At which biaxial strain in the (001) plane does the in-plane stress of YPtSb (half-Heusler) come to -3.9 GPa, within 0.3 GPa? We settle this by calculations with PBE in CP2K. Calculations are available only at the following settings: -2, -1, +1 and +2 %.

The search opens with a run at -1 %, which gives -1.8 GPa. The value so far is too high. Since more stretching needs more tensile stress, the next setting to try is -2 %, which gives -3.7 GPa. That is close enough to the target of -3.9 GPa, and the search stops.